# Worked exercise: setting the mean nearest-neighbour distance of In3Ni2 (P-3m1) through the biaxial strain in the (11-20) plane

Task: find the biaxial strain in the (11-20) plane that gave In3Ni2 (P-3m1) a mean nearest-neighbour distance of 2.6186 Å, to within 0.0007 Å. The calculations were done with PBEsol in GPAW. Only 0, +0.5, +1 and +1.5 % were open to calculation, so the answer had to be chosen from among these values.

The first run, at 0 %, gave 2.6138 Å.

Given a value that was too low, and given that stretching a crystal usually moves its atoms apart, the search moved to +0.5 %. The calculation returned 2.6191 Å. This was within the tolerance of the target, and the search ended after two runs.